**Finding the biaxial strain in the (0001) plane that gives Si13Ge (R3m) the wanted in-plane stress**

At which biaxial strain in the (0001) plane does the in-plane stress of Si13Ge (R3m) come to -4.2 GPa, within 0.4 GPa? We answer this with calculations using PBE in VASP. Calculations were possible only at -2, -1, +1 and +2 %.

The first run, at +1 %, gives 2.0 GPa. The value so far is too high. Since more stretching needs more tensile stress, the next setting should lie on the side that corrects this, so we try -1 %, which gives -2.1 GPa. A linear estimate from the last two runs puts the target near -2.0 %, so we run at -2 %, the closest setting available, and get -4.4 GPa. That is close enough to the target of -4.2 GPa, and the search stops after three runs.